Finding the share of Al replaced by Ga that gives Al2O3 (R-3c) the wanted volume per atom

For Al2O3 (R-3c), we search for the share of Al replaced by Ga that gives a volume per atom of 9.9 Å³, within 0.1 Å³. Each run uses WC in SIESTA. We can run the calculations only at 0, 25, 50, 75 and 100 %.

At 75 %, the first calculation yields 9.6 Å³. This is too low, and one run does not show which way to go, so we try 50 % next. It gives 9.2 Å³.

A straight line through the last two runs reaches the target at about 94 %. The nearest available setting is 100 %, which gives 9.9 Å³. This meets the target of 9.9 Å³ within the tolerance, which ends the search after three runs.